Goal: a change in volume per atom of −5.651 % for BaF2 (fluorite), within 0.300 %, by tuning the pressure. Calculations: PET-OMAD-S+D3(BJ) in UPET 0.3.1. I can only run the calculations at 2, 4, 6 and 8 GPa.

Starting at 2 GPa, I get −3.128 %. My starting point was already at the end of the range, and the result there was too high. That leaves only one direction to go, so the next run was 6 GPa, which gave −7.677 %. The linear estimate from the last two runs is about 4.2 GPa. I used 4 GPa, the closest setting, and got −5.672 %. Close enough to −5.651 %. Search done.